### NbMoS4 (P-6m2): adjusting strain along [11-20] under uniaxial stress to reach a given density

Using tblite at the GFN1-xTB level, we searched for the strain along [11-20] under uniaxial stress giving NbMoS4 (P-6m2) a density of 5.178 g/cm³, within 0.005 g/cm³. Calculations can only be run at the following settings: -1.5, -0.75, 0, +0.75 and +1.5 %.

Starting at 0 %, we obtain 5.152 g/cm³.

Because stretching a crystal usually lowers its density, a result that is too low calls for a move towards −0.75 %. That run gives 5.177 g/cm³. Close enough to 5.178 g/cm³, so the search is complete.